I looked for a crystal with an effective hole mass of 0.571 mₑ, within 0.040 mₑ, among 14 crystals that contain sulfur, working through them one at a time with PBEsol in VASP 6.6.1.

The table below lists the band gap of each candidate, taken from earlier calculations.

| candidate | structure | band gap (eV) |
|---|---|---|
| AgHS | Pmc2_1 | 1.03 |
| KInS2 | R-3m | 1.95 |
| Sc2GaInS6 | Cm | 1.40 |
| LiY3Te2S3 | P-62m | 1.52 |
| Be3HgSe2S2 | P3m1 | 1.36 |
| Cd3HgSeS3 | P3m1 | 0.30 |
| Zn2Pb2Te2SeS | P3m1 | 0.52 |
| Mg2Cd4Se3S3 | P3m1 | 1.08 |
| ZnAlAsS | R3m | 1.16 |
| Ba2SeSO6 | Pm | 3.69 |
| Na3AsS4 | P-42_1c | 1.40 |
| BaPS3 | P2_1/c | 3.06 |
| MgSc4ZnS8 | F-43m | 0.87 |
| Al2SeS2 | Imm2 | 1.07 |

Since earlier results for crystals that contain sulfur show that a larger band gap mostly comes with a larger effective hole mass, I let this guide the choice.

The search began with Zn2Pb2Te2SeS, at 0.489 mₑ. The value fell short, so I went on to MgSc4ZnS8, whose band gap of 0.87 eV is larger. It came out at 0.476 mₑ. The result for MgSc4ZnS8 moved away from the target, against the rule of thumb, so the band gap is clearly not all that counts. I carried on with the search from there. Since the result was below the target, I moved to AgHS, with a larger band gap of 1.03 eV, and got 0.589 mₑ. That makes this crystal the one being looked for, and the search stops here.